Among 13 crystals of space group Pmma, the one with a Debye temperature of 439 K is to be found, to within 20 K. The candidates are calculated one at a time in UPET with PET-OMat-S.

The table below gives the mean nearest-neighbour distance for each candidate, as obtained in earlier calculations.

\begin{tabular}{lr}
\hline
candidate & mean nearest-neighbour distance (Å) \\
\hline
NbVW2Si4Ge4 & 2.638 \\
ZrTiGe2 & 2.720 \\
TaNbCN & 2.221 \\
Pt2SiGe & 2.483 \\
HfIrSi2 & 2.549 \\
TiCo4Mo & 2.457 \\
FeCoB2 & 1.965 \\
SiGe & 2.406 \\
VWN2 & 2.132 \\
IrW & 2.736 \\
Ni3AuSn4 & 2.610 \\
RuWO5 & 1.918 \\
MnFe2Ni3 & 2.514 \\
\hline
\end{tabular}

The choice of candidates can be guided by earlier results for crystals of space group Pmma. In those, the Debye temperature was mostly lower when the mean nearest-neighbour distance was larger. The first candidate is Pt2SiGe, for which a Debye temperature of 255 K is obtained. The value is too low. The next candidate is therefore VWN2, whose mean nearest-neighbour distance of 2.132 Å is smaller, and 696 K is found for it. The next candidate is chosen with a straight line through the last two results, which meets the target at a mean nearest-neighbour distance of about 2.337 Å. This is closest to SiGe (2.406 Å), which gives 435 K. This result lies within the tolerance, and the search among the crystals is stopped here after three runs.